Which of 12 crystals of space group Fd-3m has a band gap of 5.57 eV, within 0.20 eV? The band gap is calculated with r2SCAN in VASP, one candidate at a time. Earlier calculations give the mean nearest-neighbour distance of each candidate, listed in the table below.

\begin{tabular}{lr}
\hline
candidate & mean nearest-neighbour distance (Å) \\
\hline
Lu2Si2O7 & 1.882 \\
KTaO3 & 2.137 \\
Yb2Ti2O7 & 2.008 \\
Lu2Ti2O7 & 2.005 \\
Pd & 2.708 \\
LiCd & 2.887 \\
ZnCd & 2.889 \\
SnS2 & 2.577 \\
Y2Zr2O7 & 2.135 \\
Y2Hf2O7 & 2.113 \\
Y2Ti2O7 & 2.022 \\
Ti2Bi2O7 & 2.050 \\
\hline
\end{tabular}

Earlier calculations on crystals of space group Fd-3m show that the band gap mostly decreases as the mean nearest-neighbour distance increases. This rule, which we apply only to crystals of space group Fd-3m, guides the choice. For the first candidate, Y2Hf2O7, we obtain a band gap of 3.93 eV. This is too low, so we turn to a crystal with a smaller mean nearest-neighbour distance: Lu2Si2O7, with 1.882 Å. It gives 5.69 eV. The result fits the target of 5.57 eV, so this is the crystal we wanted. In all, the search took two runs.